For LaTaN2O (Fmmm), the question is which strain along [010] under uniaxial stress yields a transverse strain of 0.30 %, within 0.04 %. The answer is sought through PET-MAD-S 1.6 calculations performed with UPET 0.3.1. The admissible settings are limited to -2, -1, +1 and +2 %.

The search begins at −2 %, which gives 0.43 %. At this stage the result is too high. It is known that a crystal that is stretched in one direction usually shrinks across it. The search therefore moves to +1 %, where the value is −0.19 %.

A straight line through the last two runs reaches the target at about −1.4 %. The nearest available setting, −1 %, gives 0.22 %. The results for the adjacent settings −2 % and −1 % enclose the target of 0.30 %, yet both lie outside the tolerance. The search thus ends without a match. The better of the two is −1 %, at 0.22 %. Linear interpolation between the results indicates a crossing at about −1.4 %.